**Searching crystals of space group P-6m2 for a given elastic constant C44**

The task is to pick, from 13 crystals of space group P-6m2, a crystal whose elastic constant C44 is 33.25 GPa, within 0.90 GPa. The elastic constant C44 is computed with PET-OMat-S+D3(BJ) in UPET, one candidate after another.

Here is the formation energy for each candidate, taken from earlier calculations:

```
candidate   formation energy (eV/atom)
CsZnP                          −0.3907
WMo3S8                         −0.9964
CsZnSb                         −0.3168
GaTlTeSe                       −0.2372
Sr3Se2S                        −2.1168
InSe                           −0.4895
GaTlSeS                        −0.3529
GaInSeS                        −0.5499
Ca3Se2S                        −2.1038
WMoTe2Se2                      −0.3577
Ga2TeS                         −0.4498
Al2B2AsPN2                     −0.3097
CsZnAs                         −0.3919
```

Earlier results for crystals of space group P-6m2 suggest that a higher formation energy usually goes with a lower elastic constant C44, and we use that to guide the choice. Starting with GaTlTeSe, the calculated elastic constant C44 is 10.62 GPa. The value is below the target. A crystal with a lower formation energy is needed, so I took Ca3Se2S (formation energy of −2.1038 eV/atom), and it gives 33.39 GPa. This crystal matches the target within tolerance, which ends the search.